The task here is to find the pressure that brings the volume per atom of MgZnHg2O4 (Pmmm) to 11.758 Å³, with a tolerance of 0.060 Å³. The answer comes from calculations with PBE using VASP 6.6.1. Calculations are available only at the following settings: 0, 4, 8 and 16 GPa.

Our starting point is 0 GPa, which gives 12.967 Å³.

The value so far is too high. Since pressure lowers the volume per atom, the next setting should lie on the side this indicates, so we try 8 GPa. It gives 12.282 Å³.

A linear estimate from the last two runs puts the target at about 14.1 GPa. The nearest setting we can use is 16 GPa, and it gives 11.759 Å³.

With this, the target of 11.758 Å³ is met within the tolerance, and the search is complete.